For GaAs (wurtzite), the aim is an in-plane stress of −2.74 GPa, within 0.50 GPa, and the quantity to be varied is the biaxial strain in the (11-20) plane. The calculations were carried out at the r2SCAN level in VASP. Calculations are, however, available only at -3, -1.5, +1.5 and +3 %, so the answer must be drawn from these settings alone.

A first calculation at −3 % produces −5.06 GPa.

It is known that more stretching needs more tensile stress. As the result obtained so far is too low, the search moves accordingly to +1.5 %, where the value is 2.34 GPa.

A linear estimate from the last two points places the target near −1.6 %, so the next run is at −1.5 %, the closest setting available. It gives −2.50 GPa.

The result lies within the tolerance, so no further runs are needed.